What biaxial strain in the (11-20) plane brings the band gap of GaAlN2 (P3m1) to 3.40 eV, within 0.01 eV? This was settled by calculations with r2SCAN+rVV10, using the unnamed code. The settings at which runs are possible are limited to -3, -2, -1 and 0 %.

At -2 %, the first run gave 3.53 eV. Too high a value was obtained, and one run does not show which way to go. A second run at -3 % gave 3.57 eV.

Going in the other direction, a run at -1 % was made, giving 3.47 eV. A straight line through the last two results gives about +0.4 % for the target. The nearest available setting is 0 %, which gave 3.39 eV. The target of 3.40 eV is met within the tolerance, so no further runs were needed.